This entry looks for the biaxial strain in the (100) plane at which CaHfO3 (Pnma) has a minimum direct gap of 4.738 eV, within 0.004 eV. The runs use PBE in CP2K. Before these calculations, each structure had been relaxed with LDA. The settings that can be computed are 0, +0.5, +1 and +1.5 %.

The first calculation is done at 0 %. It gives 4.782 eV.

The search began at the end of the range. That first value was too high. So the remaining settings all lie on one side. Next comes +1 %, which gives 4.739 eV.

This lies close enough to the target of 4.738 eV. The search stops after two runs.